Goal: among 9 crystals that contain indium, a crystal with an elastic constant C13 of 35.5 GPa (within 4.0 GPa). Each candidate was run singly with PBEsol in VASP.

Values of formation energy from earlier calculations, one per candidate:

```
candidate          formation energy (eV/atom)
Al2InAs3 (I-4m2)                       −0.342
Ga4In3As7 (R3m)                        −0.234
In2CuAg (P-3m1)                         0.033
Sc5InN6 (P4/mmm)                       −1.697
Sc2InCuO4 (P-6m2)                      −2.489
InPd (CsCl type)                       −0.524
GaIn5As3P3 (P3m1)                      −0.197
Al5InN6 (P4/mmm)                       −1.020
Al2InAs2P (I-4m2)                      −0.373
```

Previous results for crystals that contain indium had shown that the elastic constant C13 was mostly lower where the formation energy was higher. This was used to pick candidates.

Run 1 was on Sc5InN6. The elastic constant C13 came to 115.0 GPa.

Since the value was too high, the next candidate needed a higher formation energy. GaIn5As3P3, at −0.197 eV/atom, was run and gave 32.7 GPa.

That matched the target of 35.5 GPa within the tolerance, and the search among crystals stopped here.